Matching a wanted electron affinity within films that contain sulfur

Among 12 films that contain sulfur, the workflow searches for one with an electron affinity of 4.1 eV within 0.1 eV. The electron affinity is obtained from PBE+D3(BJ) calculations in CP2K, one candidate at a time. The calculations start from structures that were relaxed earlier with PBE. The following table gives the band gap of the candidates, as obtained in earlier calculations.

| candidate | crystal structure | film | band gap (eV) |
|---|---|---|---|
| Ga2CS(11-20) | R3m | 8.8 Å | 0.66 |
| MgCdS2(11-20) | P3m1 | 6.2 Å | 2.56 |
| LaLuS3(100) | P2_1/m | 13.7 Å | 2.15 |
| La4S5O(010) | Cm | 8.6 Å | 2.32 |
| Cs2C2SN2O(100) | – | 8 Å, O at the surface | 4.14 |
| In4CdAs4S(11-20) | R3m | 8.7 Å | 0.89 |
| CuInS2(11-20) | P3m1 | 7.9 Å | 0.35 |
| ZnHgS2(11-20) | R3m | 6.0 Å | 1.52 |
| LaCuSO(100) | P4/nmm | 6.0 Å | 0.96 |
| KSbS2(001) | C2/c | 5.9 Å | 1.51 |
| AgGaS2(110) | I-42d | 6.1 Å | 1.91 |
| CsGaS2(001) | C2/c | 11.1 Å | 2.63 |

Previous results for films that contain sulfur point to a common trend, in which candidates with a larger band gap mostly have a smaller electron affinity. This trend is used to pick the next candidate.

Starting with CuInS2(11-20), the calculated electron affinity is 4.6 eV.

Since the value is too high, a candidate with a larger band gap is chosen next. This is In4CdAs4S(11-20), whose band gap is 0.89 eV, and its result is 4.2 eV.

With this result inside the tolerance, the crystal is identified, and the workflow stops after two runs.